**Selection among crystals of space group R3m by band gap**

This memo records a search among 9 crystals of space group R3m for a band gap of 1.03 eV within 0.10 eV, calculating one candidate at a time with HISS+SOC in the unnamed plane-wave code. The crystal structures were relaxed beforehand with a different method, r2SCAN. The table below gives the mean atomic mass of every candidate, which is known beforehand.

<table>
<tr><th>candidate</th><th>mean atomic mass (u)</th></tr>
<tr><td>Al5SbAs3P</td><td>51</td></tr>
<tr><td>In7Sb3As4</td><td>105</td></tr>
<tr><td>ZnSe</td><td>72</td></tr>
<tr><td>Ga5SbAs3P</td><td>73</td></tr>
<tr><td>Ga3B2P5</td><td>39</td></tr>
<tr><td>AlGa3InAs5</td><td>73</td></tr>
<tr><td>Si3Ge4Pb</td><td>73</td></tr>
<tr><td>Ga7Sb3As4</td><td>82</td></tr>
<tr><td>ZnO</td><td>41</td></tr>
</table>

The choice of candidate follows a trend seen in earlier results for crystals of space group R3m. There, a higher mean atomic mass mostly comes with a smaller band gap.

The search starts with Ga3B2P5, which gives 1.62 eV. The last value is too high. Moving to a higher mean atomic mass, the next candidate is Al5SbAs3P, with 51 u. It gives 1.02 eV. This is the crystal sought, and the search ends.